The task is to determine the biaxial strain in the (0001) plane at which the strain normal to the plane of Si3Ge2 (R3m) reaches 1.268 %, within 0.100 %. This is addressed by calculations with MACE-MPA-0 in MACE 0.3.16. Calculations are available only at the following settings: -2.4, -1.2, +1.2 and +2.4 %.

The search begins at +2.4 %, which gives -1.160 %. With the result too low, the next setting is chosen on the side indicated by physics: a crystal that is stretched in a plane usually gets thinner across it. The run at +1.2 % returns -0.596 %. A linear estimate from the last two runs places the target near -2.8 %. The run is therefore made at -2.4 %, the closest available setting, and gives 1.331 %. The result agrees with the target of 1.268 % within the tolerance, so no further runs are needed.